## Search over biaxial strain in the (11-20) plane for the wanted Fermi velocity of GaInAs2 (R-3m)

The question for GaInAs2 (R-3m) is at which biaxial strain in the (11-20) plane its Fermi velocity reaches 7.648 ×10⁵ m/s, within 0.010 ×10⁵ m/s. We are answering it with r2SCAN calculations in GPAW. Runs are only possible at -0.75, 0, +0.75 and +1.5 %.

At 0 %, the starting point, the result is 7.628 ×10⁵ m/s. Too low so far. To see which way the value moves, we ran a second point at −0.75 % and got 7.655 ×10⁵ m/s.

We are now within the tolerance of the target, so no further runs are needed. In total the search took two runs. For exactly 7.648 ×10⁵ m/s, interpolation between the runs gives a setting of about −0.556 %.